The task is to pick, from 16 crystals that contain arsenic, a crystal whose band gap is 1.635 eV, within 0.100 eV. The band gap is computed with r2SCAN in the unnamed plane-wave code, one candidate after another. For the structures themselves, a relaxation with PBE was done first, and these calculations start from it. Here is the mean atomic mass of every candidate, which is already available.

| candidate | structure | mean atomic mass (u) |
|---|---|---|
| Al2Ga2InAs2P3 | Cm | 55.1 |
| Al5Sb2As2P | Cm | 55.9 |
| CrPtAs | P-62m | 107.3 |
| Ga6SbAs3P2 | Cm | 68.9 |
| AlGa2In2As5 | R3m | 77.1 |
| NaMnAsO4 | Pnma | 31.0 |
| NaCaAsO4 | Pnma | 28.9 |
| GeAs2Te2S2 | Imm2 | 77.4 |
| Y2TaAsO8 | Cm | 46.8 |
| BaMnBiAs | I4/mmm | 119.0 |
| GdCuAs2 | P4/nmm | 92.7 |
| Al2GaAs3 | Cm | 58.1 |
| In4SbAs2P | Amm2 | 95.2 |
| GaIn2As3 | Cm | 87.4 |
| In4CdAs4Se | R3m | 95.0 |
| AlGa4In3As8 | P3m1 | 78.1 |

Earlier results for crystals that contain arsenic suggest that a higher mean atomic mass usually goes with a smaller band gap, and we use that to guide the choice. First up is GaIn2As3, and its band gap is 0.000 eV. That falls short, so the next candidate is Al5Sb2As2P, with a lower mean atomic mass of 55.9 u. Its result is 1.278 eV. The linear estimate from the last two results is a mean atomic mass of roughly 47.1 u. Y2TaAsO8, with 46.8 u, is the closest of those left, and its result is 3.069 eV. A linear estimate based on the last two results points to a mean atomic mass of around 54.1 u. I took Al2Ga2InAs2P3, whose mean atomic mass of 55.1 u is closest, and got 1.585 eV. This crystal matches the target within tolerance, which ends the search.